# Strain along [1-100] under uniaxial stress needed for a chosen Fermi velocity in MgGeBiP (R3m)

Question: at which strain along [1-100] under uniaxial stress does the Fermi velocity of MgGeBiP (R3m) reach 7.491 ×10⁵ m/s, within 0.020 ×10⁵ m/s? We answer this with PBE+D3(BJ) calculations in VASP 6.6.1. We did not relax the structures again here. They had already been relaxed with PBE. Runs can be done at -1.6, -0.8, 0, +0.8 and +1.6 % and nowhere else. Any answer has to come from one of these settings.

Run 1 is at +1.6 % and gives 7.385 ×10⁵ m/s. Run one sat at the edge of the available settings. The value it gave was too low. So the search can only move one way from here. Next up is 0 %, which gives 7.603 ×10⁵ m/s. The last two runs suggest, by a straight line, a setting of about +0.82 %. The closest we can use is +0.8 %. It gives 7.504 ×10⁵ m/s. That is within the tolerance of the target. The search ends here.